Searching crystals that contain silicon for a target minimum direct gap

Which of 15 crystals that contain silicon reaches a minimum direct gap of 2.6 eV, to within 0.2 eV? Candidates are calculated in turn with rSCAN in VASP 6.6.1. Before these calculations, the geometries were relaxed with r2SCAN.

The search can draw on the mean atomic mass, which is known for every candidate:

\begin{tabular}{lr}
\hline
candidate & mean atomic mass (u) \\
\hline
CsLaSi2O6 (P4/mmm) & 42 \\
TiSi4C5 (Imm2) & 22 \\
Si3Sn (Fmm2) & 51 \\
Hf2TiSiO8 (Pm) & 47 \\
SiGe5N8 (R-3m) & 36 \\
HfAl4Si2GeO14 (Cm) & 29 \\
TiSiC2 (P3m1) & 25 \\
SiC (zinc blende) & 20 \\
HfSi2CO8 (P3) & 31 \\
TiSi3O8 (P-4m2) & 22 \\
Si14GePb (P-4m2) & 42 \\
Hf3Si3N8 (C2) & 52 \\
Al2SiO5 (Cmcm) & 20 \\
SiC (R3m) & 20 \\
Si4GeSn3 (P-43m) & 68 \\
\hline
\end{tabular}

Among crystals that contain silicon, a higher mean atomic mass mostly goes with a smaller minimum direct gap, according to earlier results. The search uses this trend to pick the next candidate. First, Hf3Si3N8 is calculated, giving a minimum direct gap of 2.2 eV. The value is too low, which points to a lower mean atomic mass. The next candidate, Si3Sn at 51 u, gives 0.5 eV. Si3Sn does not follow the rule of thumb, since its result lies further from the target. Factors besides the mean atomic mass play a part, and the search continues. A value that is too low calls for a lower mean atomic mass, so SiGe5N8, whose mean atomic mass is 36 u, is calculated next, giving 2.7 eV. This crystal meets the target of 2.6 eV, so the search ends after three runs.